Search for the share of Zn replaced by Hg that sets the band gap of MgZnO2 (P-4m2)

This section searches for the share of Zn replaced by Hg that gives MgZnO2 (P-4m2) a band gap of 0.907 eV, with a tolerance of 0.090 eV. All runs use PBEsol, as implemented in the unnamed plane-wave code. The available settings are limited to 0, 33.3, 66.7 and 100 %.

A first calculation at 0 % gives 1.890 eV. Settings on only one side remain after the first run, at an extreme setting, returned a value that is too high. Running 66.7 % next gives 0.358 eV. Drawing a straight line through the last two results gives about 43 % for the target. We use 33.3 %, the nearest available setting, and obtain 0.944 eV. The result lies within the tolerance, so the search stops here.